**Tuning the transverse strain of AlN (wurtzite) by strain along [0001] under uniaxial stress**

Target: a transverse strain of -0.16 % (within 0.03 %) for AlN (wurtzite). The strain along [0001] under uniaxial stress is varied and each setting is calculated with LDA in VASP. The answer is limited to the computed settings, which are -1.6, -0.8, +0.8 and +1.6 %.

Starting at -0.8 %, the run gives 0.17 %. The current result is too high, and a crystal that is stretched in one direction usually shrinks across it. The search therefore moves to +0.8 %. This gives -0.16 %. With this run the target of -0.16 % is reached within the tolerance, after two runs in all.